Task: find the share of V replaced by Cr that gave V (bcc) a mean nearest-neighbour distance of 2.56 Å, to within 0.01 Å. The calculations were done with PBEsol in Quantum ESPRESSO. The available settings were 0, 25, 50 and 75 %, and no calculations were made between or beyond them.

The first run, at 50 %, gave 2.49 Å. As the first value was too low and its trend unknown, a second run was made at 25 %, which gave 2.53 Å. From the last two runs, a linear estimate put the target at about 6 %. The nearest setting we could use was 0 %. It gave 2.56 Å. This fell within the tolerance, so the search was complete after three runs.